Determination of the thickness of a hydrogen-capped film with (11-20) faces that yields a prescribed minimum direct gap in SiGe (P-6m2)

The aim is a minimum direct gap of 2.5 eV for SiGe (P-6m2), with a tolerance of 0.1 eV. The required thickness of a hydrogen-capped film with (11-20) faces is located by a series of PBE calculations in GPAW. Prior to these calculations, the structures were relaxed with r2SCAN. The settings considered here are restricted to 5.9, 7.8, 9.8 and 11.7 Å.

The search is begun at 7.8 Å, where 2.1 eV is found. This value is too low, and a single run does not show in which direction to proceed, so a second run is made at 9.8 Å. It gives 1.8 eV. The direction of the previous step was incorrect. At 5.9 Å, on the other side, 2.5 eV is obtained. The target is thus reached within the tolerance, and the search was completed after three runs.

For reference, the runs discussed above are collected in the table below in the sequence in which they were carried out.

| thickness (Å) | minimum direct gap (eV) |
|---|---|
| 7.8 | 2.1 |
| 9.8 | 1.8 |
| 5.9 | 2.5 |